## Search over strain along [0001] under uniaxial stress for a target band gap in BaCO3 (R3m)

The aim is to find the strain along [0001] under uniaxial stress for which BaCO3 (R3m) has a band gap of 4.42 eV, with a tolerance of 0.01 eV. Each run is a calculation with PBE in SIESTA. Results can be looked up for the settings 0, +1.5, +3 and +4.5 %, but not for any intermediate setting.

The search begins with a run at 0 %. The result is 4.46 eV. The first run was made at an extreme setting, and the result was above the target. Only one side of the range is left to try. With +1.5 % the value is 4.41 eV. This is within the tolerance, so the search stops here. An interpolation between the runs suggests that exactly 4.42 eV corresponds to about +1.20 %.